We seek the share of C replaced by Si at which C (single layer) has a mean nearest-neighbour distance of 1.4385 Å, within 0.0400 Å. The calculations use PET-OMAD-S in UPET 0.3.1. The search is limited to the settings 0, 37.5, 62.5, 87.5 and 100 %.

The search begins at 100 %. This gives 2.2392 Å. An extreme setting was tried first. The value there is too high. Only one direction is left open. Setting 62.5 % is run next. It yields 1.8535 Å. The linear estimate from the last two runs is about 22 %. We run the nearest setting, 37.5 %. The result is 1.6006 Å. The step helped, but not enough. We continue to 0 %. This gives 1.4207 Å. That lies within the tolerance. The search took four runs.